For Mo (bcc), we look for the pressure at which the longitudinal speed of sound equals 6.289 km/s within 0.010 km/s. Each run uses PET-OMAD-S in UPET 0.3.1. Our calculations admit no settings other than 0, 2.5, 5 and 7.5 GPa.

At 0 GPa, the starting point, the calculation yields 6.060 km/s.

An extreme setting starts the search, and its result falls short of the target. This leaves candidates on one side only. Among them, 5 GPa comes next and gives 6.210 km/s.

The last two runs, joined by a straight line, point to roughly 7.6 GPa. We choose 7.5 GPa, the nearest available setting, and find 6.284 km/s.

With this value inside the tolerance, the search stops. It takes three runs in all.